We want the biaxial strain in the (001) plane at which the in-plane stress of YSc2In2N5 (Imm2) comes to 3.9 GPa, give or take 0.8 GPa, and we are finding it with MACE-MPA-0 in MACE 0.3.16. Only -2, -1, +1 and +2 % are open to us as settings for the runs.

First up is the run at -1 %, which gives -4.1 GPa. Our current value is too low, and more stretching needs more tensile stress. That tells us which side to search, so the next setting was +1 %, giving 3.9 GPa. This meets the target of 3.9 GPa within the tolerance, and the search is finished.